The target is a maximum atomic spin moment of 2.768 μB, within 0.100 μB, among 12 crystals that contain platinum. We evaluate the candidates singly with PBE in SIESTA. The following table collects the density of states near the Fermi level of the candidates, taken from earlier calculations.

```
candidate          DOS within 0.2 eV of the Fermi level (states/eV per atom)
CoNiPt2 (Cmmm)                                                         1.277
Fe4NiPtIr2 (C2/m)                                                      1.005
CoNiCuPt (Pmmm)                                                        1.320
Ni2PdPt (R3m)                                                          1.528
Mn4CoNi2Pt (P4mm)                                                      0.536
CoNi3PdPt3 (Pmm2)                                                      1.329
Ni2PdPt (Pmm2)                                                         1.764
Cu2PtRh (I-4m2)                                                        1.206
Fe2Ni3Pt3 (Cmmm)                                                       0.757
Fe6NiPt (P4/mmm)                                                       0.823
Co2PtRh (Cmmm)                                                         1.307
Co2NiPt (Cmmm)                                                         1.133
```

The choice follows a trend in earlier results for crystals that contain platinum: a higher density of states near the Fermi level usually comes with a smaller maximum atomic spin moment. Our first calculation, on CoNiCuPt, returns 1.909 μB. Too low. The next candidate, Fe4NiPtIr2, has a lower density of states near the Fermi level (1.005 states/eV per atom) and yields 2.723 μB. The search therefore ends with this crystal after two runs.